The question is at which share of S replaced by Te the lattice parameter a of SnS (Pnma) reaches 11.86 Å, within 0.05 Å. I answered it with r2SCAN+rVV10 calculations in VASP. Keep in mind that runs are only possible at 0, 12.5, 62.5, 75 and 100 %, so the answer has to be one of those settings.

The first run, at 0 %, gives 11.27 Å. Since the first run used an extreme setting and its value was too low, the search can only move one way from there. The next run, with 12.5 %, gave 11.30 Å. That was a step in the right direction but too small. At 62.5 %, further on, the result is 11.87 Å. Good enough, as it's inside the tolerance, and the search ends there.